For CdPbS2 (P3m1), the minimum direct gap depends on pressure. Which value gives 1.84 eV, within 0.01 eV? PBE calculations in ABINIT 10.8.3 decide. Each run must use one of the listed settings. These are 0, 1.5, 3 and 4.5 GPa.

First try: 4.5 GPa. This gives 1.81 eV. At the end of the range, the first run gave a value that is too low. That leaves settings on one side only. Next is 1.5 GPa, which gives 1.88 eV. Next comes a linear estimate. The last two runs point to about 3.2 GPa. At 3 GPa, the closest setting, the result is 1.84 eV. That is close enough to 1.84 eV. The search stops after three runs.

The next table collects the runs described above. Their order is the order in which they were made.

\begin{tabular}{lr}
\hline
pressure (GPa) & minimum direct gap (eV) \\
\hline
4.5 & 1.81 \\
1.5 & 1.88 \\
3 & 1.84 \\
\hline
\end{tabular}